Target density for Si5SnC6 (P3m1): search over biaxial strain in the (10-10) plane

This search targets a density of 4.15 g/cm³, within 0.01 g/cm³, for Si5SnC6 (P3m1), varying the biaxial strain in the (10-10) plane. All runs use PET-MAD-S 1.6 in UPET 0.3.1. Calculations are available only at the following settings: -1.5, -0.75, 0, +0.75 and +1.5 %.

At 0 %, the first run yields 4.06 g/cm³. It is known that stretching a crystal usually lowers its density. As the value was too low, the search moved to −0.75 %, and the result was 4.11 g/cm³. The linear estimate from the last two runs is about −1.35 %. The run is made at −1.5 %, the nearest available setting, and gives 4.16 g/cm³. The deviation from the target is within the tolerance. The search therefore ends.